The question is which of 11 crystals of space group Cm has a maximum zone-centre phonon frequency without LO shift of 341.31 cm⁻¹, within 7.00 cm⁻¹. The maximum zone-centre phonon frequency without LO shift is calculated with PET-OMat-S+D3(BJ) in UPET, one candidate at a time. Input data: the bulk modulus of each candidate, from earlier calculations.

| candidate | bulk modulus (GPa) |
|---|---|
| W2MoSeS5 | 56 |
| WMo4S10 | 58 |
| GaIn5Se5S | 28 |
| AlGa5Sb6 | 49 |
| In6Te4Se3S2 | 32 |
| Zn4Te3S | 53 |
| Al6SbAs3P2 | 74 |
| Hf3Se5S | 39 |
| Zr2Hf3SeS9 | 41 |
| SiGeSnN4 | 220 |
| TiSn3SeS7 | 38 |

For crystals of space group Cm, earlier results link the bulk modulus to the maximum zone-centre phonon frequency without LO shift. A higher bulk modulus mostly means a higher maximum zone-centre phonon frequency without LO shift. Candidates are chosen accordingly.

The first candidate is WMo4S10. Its maximum zone-centre phonon frequency without LO shift comes out as 450.25 cm⁻¹. The last result is too high. A crystal with a lower bulk modulus is next. This is GaIn5Se5S, with a bulk modulus of 28 GPa. It gives 283.97 cm⁻¹. A linear estimate from the last two results gives a bulk modulus of about 38 GPa. The closest remaining candidate is TiSn3SeS7, with 38 GPa. Its result is 339.87 cm⁻¹. The condition is fulfilled by this crystal. No further candidates are examined.